### Biaxial strain in the (0001) plane needed for a chosen density in Li16Ta2N8O (R-3)

The density of Li16Ta2N8O (R-3) should come to 3.844 g/cm³, give or take 0.006 g/cm³. We vary the biaxial strain in the (0001) plane and compute the density with PBE in VASP. The available settings are -1.5, -0.75, 0, +0.75 and +1.5 %. No other settings can be run.

The first run, at 0 %, gives 3.795 g/cm³.
The value so far is too low. Since stretching a crystal usually lowers its density, the next setting is -1.5 %. It gives 3.857 g/cm³.
The results at -1.5 % and 0 % bracket the target. The run at -0.75 %, in between, gives 3.827 g/cm³.
No setting meets the target. -1.5 % and -0.75 % are neighbours, and the target of 3.844 g/cm³ lies between their results. Neither is within the tolerance. The closest is -1.5 %, with 3.857 g/cm³. A straight line between the two reaches 3.844 g/cm³ at about -1.17 %.